# A search over the strain along [11-20] under uniaxial stress for a wanted band gap of Ca3P2 (P-3m1)

The aim of this experiment is to find the strain along [11-20] under uniaxial stress at which Ca3P2 (P-3m1) has a band gap of 2.14 eV, with a tolerance of 0.03 eV. The runs use PBE0 in Quantum ESPRESSO. The geometries come from a prior relaxation with PBEsol, a method other than the one used for the properties. We can perform runs at -2, -1, 0, +1 and +2 %, but at no other settings.

At +2 %, the starting point, the calculation gives 2.02 eV. The starting setting was the most extreme one available, and the value it produced was too low. It follows that the answer must lie among the settings on one side only. The next step therefore takes 0 %, with the result 2.29 eV. From the last two results a linear estimate of +1.1 % follows. The nearest available setting to this is +1 %, which gives 2.13 eV. With this the target of 2.14 eV is met within the tolerance, and the search is complete.